A search among crystals with the wurtzite structure for a given maximum zone-centre phonon frequency without LO shift

We searched among 10 crystals with the wurtzite structure for one with a maximum zone-centre phonon frequency without LO shift of 176.7 cm⁻¹, within 20.0 cm⁻¹, calculating the maximum zone-centre phonon frequency without LO shift with PET-OMat-S in UPET 0.3.1 for one candidate at a time.

For all candidates, the mean atomic mass is available in advance and is summarized below.

\begin{tabular}{lr}
\hline
candidate & mean atomic mass (u) \\
\hline
SnC & 65.36 \\
GaAs & 72.32 \\
GaN & 41.87 \\
GaSb & 95.74 \\
AlSb & 74.37 \\
InP & 72.90 \\
SiSn & 73.40 \\
AgCl & 71.66 \\
ZnTe & 96.49 \\
GaP & 50.35 \\
\hline
\end{tabular}

Among crystals with the wurtzite structure, earlier results indicate that a higher mean atomic mass is mostly accompanied by a lower maximum zone-centre phonon frequency without LO shift. This relation was used to select the next candidate. The initial calculation, for GaP, gives 349.1 cm⁻¹. The value exceeds the target, and we therefore selected SnC, whose mean atomic mass of 65.36 u is higher. Its calculation gives 614.5 cm⁻¹. The result for SnC did not follow the expected trend and moved away from the target, a reminder that the mean atomic mass is not all that matters. The search went on from there. As the value lies above the target, the search continued with ZnTe, which has a higher mean atomic mass of 96.49 u and gives 170.8 cm⁻¹. This candidate is accordingly the crystal in question, which brought the search to an end.